We set out to find which of 12 crystals that contain tellurium has a bulk modulus of 20.2 GPa, within 0.6 GPa, calculating the bulk modulus with SevenNet-l3i5 in SevenNet for one candidate at a time. For each of the candidates, the mean nearest-neighbour distance is available from previous calculations, as shown below.

| candidate | structure | mean nearest-neighbour distance (Å) |
|---|---|---|
| La4Te3N2 | Pnnm | 2.6883 |
| Hg4TeSe3 | Cmmm | 2.9199 |
| ZnCd5Te3Se3 | Cm | 2.6967 |
| Zn5Te4Se | I-4m2 | 2.6274 |
| Nb4BPTe2 | P-3m1 | 2.5183 |
| Hg3TeSe2 | Imm2 | 2.7439 |
| Hg4TeSe3 | P3m1 | 2.7360 |
| MgMn2Te3 | P-3m1 | 2.9148 |
| KNa2Te3 | P-62m | 3.2023 |
| Mg2TeSe | P4/nmm | 2.7166 |
| MgZn2CdTe4 | Cm | 2.7234 |
| Zn5Te2Se2S | R3m | 2.4928 |

Within crystals that contain tellurium, earlier results show the mean nearest-neighbour distance and the bulk modulus moving in opposite directions for the most part, with a larger mean nearest-neighbour distance mostly meaning a lower bulk modulus, and this informed the order of the search.

1. A first calculation, for Zn5Te2Se2S, yielded a bulk modulus of 52.3 GPa.
2. That was higher than wanted, so the search continued with MgZn2CdTe4, which has a larger mean nearest-neighbour distance at 2.7234 Å. Its result was 38.9 GPa.
3. This is too high, so we turned next to a crystal with a larger mean nearest-neighbour distance, namely MgMn2Te3, whose mean nearest-neighbour distance is 2.9148 Å. It gave 39.3 GPa.
4. The result for MgMn2Te3 moved away from the target, contrary to the rule of thumb, so the mean nearest-neighbour distance is evidently not all that counts. We continued the search from there. With the value above the target, we moved to Hg4TeSe3 (Cmmm), whose mean nearest-neighbour distance of 2.9199 Å is larger, and found 54.8 GPa.
5. The calculation for Hg4TeSe3 (Cmmm) did not follow the rule of thumb and led away from the target, so the mean nearest-neighbour distance cannot be the whole story. We pressed on with the remaining candidates. With the value above the target, we moved to KNa2Te3, whose mean nearest-neighbour distance of 3.2023 Å is larger, and found 20.3 GPa.

That matches the target of 20.2 GPa, and the search was complete.